Among 11 crystals of space group P312, the question is which has a band gap of 2.439 eV, within 0.100 eV. To answer it, candidates are calculated in turn with r2SCAN in VASP. The table below lists the formation energy of each candidate, taken from earlier calculations.

| candidate | formation energy (eV/atom) |
|---|---|
| NbPbAsO6 | -1.931 |
| NbAl10W | -0.221 |
| SrGeTeS6 | -0.466 |
| TaAl10W | -0.194 |
| SrMoSnO6 | -2.350 |
| GaBiTeO6 | -1.545 |
| HgSbAsO6 | -1.246 |
| CdMoSnO6 | -1.784 |
| Ti6VW3Si6 | -0.653 |
| TaPbAsO6 | -2.069 |
| MoSnPbO6 | -1.855 |

Earlier data on crystals of space group P312 show a tendency that helps here. Those with a higher formation energy mostly have a smaller band gap, and the next candidate is chosen accordingly. First calculated is CdMoSnO6, and the result is 2.199 eV. Since the result lies below the target, we turn to a crystal with a lower formation energy. This is NbPbAsO6, at -1.931 eV/atom, and it gives 1.556 eV. The result for NbPbAsO6 moved away from the target, against the rule of thumb, so the formation energy is not all that counts. The search continues. Since the result lies below the target, we turn to a crystal with a lower formation energy. This is SrMoSnO6, at -2.350 eV/atom, and it gives 2.378 eV. This crystal is the one that was looked for, so the search ends here.